## Workflow record: volume per atom of WMo2Si6 (C222) controlled by biaxial strain in the (010) plane

The aim was to find the biaxial strain in the (010) plane at which the volume per atom of WMo2Si6 (C222) reached 13.074 Å³, within 0.020 Å³. Calculations with PBEsol in VASP 6.6.1 were used to answer this. Calculations could be carried out only at -1, -0.5, 0, +0.5 and +1 %.

The first run, at +1 %, gave 13.473 Å³.

The current value was too high, and stretching a crystal usually gives it more volume. Accordingly, 0 % was chosen as the next setting. Its run gave 13.269 Å³.

The last two runs, joined by a straight line, pointed to about -0.96 %. At -1 %, the closest available setting, the result was 13.072 Å³.

The result lay close enough to the target of 13.074 Å³, so the search stopped here.